The task is to find, among 9 crystals that contain scandium, one with an effective hole mass of 1.733 mₑ within 0.050 mₑ. Each candidate is calculated in turn with BLYP in SIESTA. The crystal structures were relaxed beforehand with another method, PBE. From earlier calculations, the candidates have the band gaps shown in the table.

```
candidate          band gap (eV)
NaScZr2O6 (I-42m)          2.994
ScGaIn3N5 (R3m)            0.449
NaScTi2O6 (I-42m)          2.083
ScAlGa2O6 (R3)             3.374
ScIn2BN4 (Pm)              1.028
ScBO3 (R-3c)               4.151
NaScSn2O6 (I-42m)          1.363
NaScHf2O6 (I-42m)          3.076
ScInN2 (P3m1)              1.254
```

Earlier results for crystals that contain scandium show that those with a larger band gap mostly have a larger effective hole mass. This guides the choice of the next candidate.

The search begins with NaScSn2O6, which gives 1.030 mₑ.

Below the target: a larger band gap is needed, and NaScZr2O6, at 2.994 eV, gives 1.298 mₑ.

Too low. Next is ScBO3, chosen for its larger band gap of 4.151 eV, and it gives 1.721 mₑ.

The calculation for ScBO3 gives 1.721 mₑ, which meets the target. In total, three runs were made.